Among 8 crystals that contain europium, I looked for one with a minimum optical phonon frequency of 141.32 cm⁻¹ (within 2.00 cm⁻¹), calculating the candidates one after another with PBEsol in the unnamed plane-wave code. The table below gives the mean atomic mass of each candidate, which is already available.

| candidate | structure | mean atomic mass (u) |
|---|---|---|
| EuIn2Bi2 | P-3m1 | 159.91 |
| EuGaO3 | C2/m | 53.94 |
| SrEuMg4Sb4 | P2/m | 82.38 |
| EuAlGe | P-6m2 | 83.86 |
| EuAl4 | I4/mmm | 51.98 |
| EuAl2GaAs | P3m1 | 70.11 |
| EuB6 | Pm-3m | 30.97 |
| EuSn3 | Cu3Au type | 127.02 |

Since earlier results for crystals that contain europium show that a higher mean atomic mass mostly comes with a lower minimum optical phonon frequency, that relation is used to decide which candidate to try.

The search begins with EuAl4, for which the minimum optical phonon frequency is 94.26 cm⁻¹.

Being too low, this calls for a candidate with a mean atomic mass that is lower. EuB6, at 30.97 u, gives 140.54 cm⁻¹.

That matches the target of 141.32 cm⁻¹, and the search ends after two runs.